**Crystals that contain calcium screened by formation energy**

Starting from 8 crystals that contain calcium, candidates were calculated one by one with PBEsol in VASP 6.6.1 to find one with a formation energy of -2.163 eV/atom, within 0.080 eV/atom.

Values of the volume per atom were available from earlier calculations for all candidates. They are collected in the table below.

```
candidate             volume per atom (Å³)
CaMn2O4 (I4_1/a)                    11.505
CaMgSi (P4/nmm)                     22.832
Sr3Ca3ZnAu2Hg (Amm2)                29.971
CaLaSn6 (P4/mmm)                    26.116
Ca2NiPtO6 (P-3m1)                   12.054
BaCaZr2O6 (Imm2)                    13.830
CaV4O8 (R-3m)                       11.973
CaCN2 (I-42d)                       19.002
```

Candidates were chosen using a trend seen in earlier results for crystals that contain calcium, where a larger volume per atom mostly came with a higher formation energy.

The first calculation, for Ca2NiPtO6, gave a formation energy of -1.612 eV/atom.

Since the value was too high, CaMn2O4 was calculated next, as its volume per atom of 11.505 Å³ was smaller. The result was -2.110 eV/atom.

This was the crystal that had been looked for, and the search ended after two runs.